**Selecting from crystals of space group P2/m that contain nitrogen by shear modulus**

We searched 14 crystals of space group P2/m that contain nitrogen for one with a shear modulus of 62.9 GPa, within 3.0 GPa. Each candidate was calculated in turn with SevenNet-0 in SevenNet. For each candidate, the volume per atom is known from earlier calculations, as shown in the following table.

\begin{tabular}{lr}
\hline
candidate & volume per atom (Å³) \\
\hline
HfTiTa2N4 & 10.707 \\
WMo7N8 & 10.217 \\
HfMo3N4 & 10.448 \\
ScAl2InN4 & 10.332 \\
MnMo3N4 & 9.927 \\
YScAl2N4 & 10.906 \\
HfNb2VN4 & 10.652 \\
HfTiTaNbN4 & 10.770 \\
ZrW2MoN4 & 10.603 \\
ZrHf2NbN4 & 11.731 \\
ZrHfNb2N4 & 11.478 \\
CrMo3N4 & 9.792 \\
Zr2HfN3 & 12.100 \\
Sc2AlGaN4 & 10.410 \\
\hline
\end{tabular}

Among crystals of space group P2/m that contain nitrogen, a larger volume per atom mostly goes with a lower shear modulus, according to earlier results. This trend guided the search. MnMo3N4 was calculated first. It gives 112.1 GPa. To lower the result, we chose ZrHfNb2N4, whose volume per atom is larger (11.478 Å³). This gives 65.7 GPa. The result lies within the tolerance. This crystal is the one sought for a target of 62.9 GPa, found after two runs.